Using SevenNet with SevenNet-0, the workflow calculates the maximum zone-centre phonon frequency without LO shift of 9 crystals of space group Pm one by one until it finds a value of 381.82 cm⁻¹, within 20.00 cm⁻¹.

Earlier calculations already provide the mean nearest-neighbour distance for every candidate, and these values are collected in the following table.

| candidate | mean nearest-neighbour distance (Å) |
|---|---|
| GdLu4Y3O12 | 2.2047 |
| Ag2PdSn | 2.8385 |
| Hg4Se3S | 2.6572 |
| Cd4Te2SeS | 2.6781 |
| NiPt7Si6Ge2 | 2.4289 |
| HfSi5N8 | 1.7612 |
| Mg3Zn4CdO8 | 2.0049 |
| Ga2In2SbP3 | 2.4781 |
| In8Sb3As2P3 | 2.6514 |

Among crystals of space group Pm, earlier results show that those with a larger mean nearest-neighbour distance mostly have a lower maximum zone-centre phonon frequency without LO shift. This guides the choice of the next candidate.

1. For Ag2PdSn, the first crystal calculated, the maximum zone-centre phonon frequency without LO shift is 150.91 cm⁻¹.
2. With the last result too low, Ga2In2SbP3 is chosen next for its smaller mean nearest-neighbour distance of 2.4781 Å. Its calculation gives 322.61 cm⁻¹.
3. From the last two points, a linear estimate suggests a mean nearest-neighbour distance of roughly 2.3538 Å. The candidate nearest to this is NiPt7Si6Ge2, with 2.4289 Å, and its result is 378.24 cm⁻¹.

This crystal is therefore the one the search was looking for, and the search ends after three runs.